The goal is a crystal with a band gap of 3.406 eV. A deviation of up to 0.200 eV is accepted. There are 10 crystals that contain zinc to choose from. We calculate them one by one with LAK in VASP. All structures were first relaxed with PBE. The calculations here used those structures. We already know the mean atomic mass of every candidate. The values are listed here.

```
candidate     structure  mean atomic mass (u)
Mg2Zn2CoO5         Imm2                 31.83
MgZnO2               Pm                 30.42
ZnTe        zinc blende                 96.49
Mg3ZnO4           P-43m                 25.29
Zn2GeSnO6            R3                 41.81
Zn2P2O7            C2/m                 27.70
Zn2HgO3              C2                 63.22
Mg7ZnO8            P2/m                 22.72
MgZn2SeS2          P3m1                 49.69
Zn4BeS5           I-4m2                 43.08
```

Earlier results for crystals that contain zinc show that those with a higher mean atomic mass mostly have a smaller band gap. This guides the choice of candidate.

For Mg2Zn2CoO5, the first candidate, the band gap is 0.000 eV. This is too low. So a crystal with a lower mean atomic mass is next: Mg7ZnO8, with a mean atomic mass of 22.72 u. It gives 4.640 eV. A straight line through the last two results puts the target at a mean atomic mass of about 25.14 u. Of the crystals left, Mg3ZnO4 comes nearest, with 25.29 u. It gives 3.409 eV. This crystal meets the target of 3.406 eV. No more candidates need testing.